The volume per atom of Si3SnC4 (Amm2) is to be brought to 12.058 Å³, within 0.010 Å³, by adjusting the strain along [001] under uniaxial stress. Each run is a PET-OMat-S calculation in UPET. Only the settings 0, +1.5, +3 and +4.5 % may be used for the runs.

The search begins at 0 %, which gives 11.882 Å³. It is known that stretching a crystal usually gives it more volume. With the current value too low, the appropriate next setting is therefore +3 %, giving 12.061 Å³. The result meets the target within the tolerance, and the search stops here, after two runs. Interpolated between the calculated points, a value of exactly 12.058 Å³ lies at about +2.95 %.